Which of 13 films that contain rhodium has a maximum atomic spin moment of 3.8 μB, to within 0.1 μB? To answer this, the maximum atomic spin moment is calculated candidate by candidate with PBE, using FLEUR MaX-R8.1. Before these calculations, the crystal structures had been relaxed with PBEsol.

Values of the density of states near the Fermi level from earlier calculations are available for all candidates and are listed below.

| candidate | crystal structure | film | DOS within 0.2 eV of the Fermi level (states/eV per atom) |
|---|---|---|---|
| CoRh(100) | – | 8 Å, Co at the surface | 1.40 |
| FePdRh2(110) | – | 8 Å, Fe at the surface | 1.34 |
| Al2Fe3Rh5(110) | – | 10 Å, Al at the surface | 0.77 |
| Fe2CoRh(110) | P4/mmm | 8.2 Å | 0.74 |
| In2Fe3Rh5(110) | – | 10 Å, In at the surface | 0.70 |
| CoRh2Ru(100) | – | 8 Å, Ru at the surface | 1.52 |
| CoNiRh2(100) | – | 8 Å, Ni at the surface | 1.46 |
| V2RhIr(110) | – | 8 Å, Rh at the surface | 1.24 |
| Co2Rh3(0001) | – | 11 Å, Co at the surface | 1.62 |
| AlCoRh2(100) | – | 8 Å, Al at the surface | 1.09 |
| Zr2Fe3Rh5(110) | – | 10 Å, Zr at the surface | 1.01 |
| MnRh2Ge(110) | Heusler | 8.5 Å | 0.59 |
| MnRh(110) | CsCl type | 12.7 Å | 0.94 |

Earlier results for films that contain rhodium show that those with a higher density of states near the Fermi level mostly have a smaller maximum atomic spin moment, and this guides the choice of the next candidate. The search starts with FePdRh2(110), whose maximum atomic spin moment is calculated to be 3.2 μB. To raise the value toward the target, a crystal with a lower density of states near the Fermi level is chosen next: AlCoRh2(100), at 1.09 states/eV per atom, which gives 1.7 μB. The calculation for AlCoRh2(100) does not follow the rule of thumb and leaves the value further from the target. The density of states near the Fermi level is therefore not the sole factor, and the search continues. Since the result lies below the target, we turn to a crystal with a lower density of states near the Fermi level, namely MnRh2Ge(110) at 0.59 states/eV per atom. It gives 3.8 μB. With this value inside the tolerance, the crystal sought has been found, and the search ends after three runs.